This memo sets out a search for the pressure giving NbW (Cmmm) a lattice parameter b of 4.5430 Å within 0.0040 Å, using PBE calculations in GPAW. Only the settings 0, 3, 6, 9 and 12 GPa are available for calculation.

Starting at 0 GPa, the value obtained is 4.5512 Å.

It is known that pressure usually shortens the lattice parameters. As the present value is too high, the next run uses 6 GPa, which returns 4.5148 Å.

The results at 0 GPa and 6 GPa straddle the target. A run at 3 GPa, in between, gives 4.5325 Å.

The target of 4.5430 Å falls between the results for the neighbouring settings 0 GPa and 3 GPa. Neither is within tolerance, so the search closes with no setting found. The best available is 0 GPa at 4.5512 Å, and a straight-line estimate puts the target near 1.3 GPa.